### The thickness of a film with (10-10) faces required for a target work function of V2C (CdI2 type)

At which thickness of a film with (10-10) faces does the work function of V2C (CdI2 type) reach 3.300 eV, within 0.001 eV? PBEsol calculations in Quantum ESPRESSO 7.5 answer this. Calculations are available only at the following settings: 5, 7.5, 9.9 and 12.4 Å.

At 5 Å, the first run yields 3.425 eV. A value that is too high at an extreme setting leaves one direction open. The search moves to 7.5 Å, which gives 3.325 eV.

The direction was right and the distance too short. At 9.9 Å, the value is 3.303 eV. The change was in the right direction but too small. Going on to 12.4 Å gives 3.300 eV. With this value inside the tolerance, the search is complete after four runs.